The search asks which of 15 crystals of four elements has a density of 7.0 g/cm³, within 0.2 g/cm³. The density is calculated with PET-OMat-S in UPET 0.3.1, one candidate at a time.

For every candidate, the mean atomic mass is known in advance and is listed in the following table.

```
candidate           mean atomic mass (u)
Au4SiPbP4 (Amm2)                  114.71
Y4AlInN6 (P3m1)                    48.46
Fe2SnPbO6 (P4/mmm)                 53.36
TaMnAlNi (F-43m)                   80.39
TiTa2VSi4 (Pmm2)                   71.63
Ca3VPO7 (I4mm)                     26.18
LaRu3SiSb (P-6m2)                  98.66
Zr2Hf3TiN6 (P2/m)                  70.82
SrCaTi2O6 (Amm2)                   31.94
ZrZnCu2Se4 (I-4)                   74.95
BaNiTeS (Pmm2)                     88.92
ZnCd3SeS3 (R3m)                    72.22
SiGePbO6 (P2)                      44.88
GeSb2Te2S2 (Cm)                    90.78
V2GeSnH2 (Pmm2)                    49.21
```

Earlier results for crystals of four elements show that those with a higher mean atomic mass mostly have a higher density, and this guided the choice of candidates.

The search starts with Ca3VPO7, whose density comes out at 3.8 g/cm³.

That result is too low, so the next candidate is a crystal with a higher mean atomic mass: Zr2Hf3TiN6, whose mean atomic mass is 70.82 u. It gives 10.2 g/cm³.

According to a linear estimate based on the last two results, a mean atomic mass of about 48.50 u should meet the target. Of the remaining candidates, Y4AlInN6 lies closest at 48.46 u, and the calculation returns 4.8 g/cm³.

From a straight line through the previous two points, the target should correspond to a mean atomic mass of about 57.57 u. The candidate nearest to this is Fe2SnPbO6, with 53.36 u, which gives 7.4 g/cm³.

Being above the target, this calls for a lower mean atomic mass. The next candidate is therefore V2GeSnH2, whose mean atomic mass of 49.21 u leads to 7.0 g/cm³.

That result matches the target of 7.0 g/cm³, so this crystal is the one that was sought.